The minimum direct gap of SiGe3 (R-3m) as a function of the biaxial strain in the (0001) plane

At what biaxial strain in the (0001) plane does the minimum direct gap of SiGe3 (R-3m) come to 0.69 eV, within a tolerance of 0.02 eV? This is settled by calculations at the r2SCAN level in VASP 6.6.1. Calculations are, however, available only at 0, +0.5, +1 and +1.5 %, so the answer must be drawn from these settings alone.

Starting at +1 %, one obtains 0.58 eV. To learn how the value responds, a second calculation is carried out at +1.5 %, the first having come out too low. It yields 0.46 eV. On a linear estimate, the target should be met at approximately +0.54 %. The closest setting on offer is +0.5 %, and there the result is 0.69 eV. This falls within the tolerance, and the search concludes after three runs.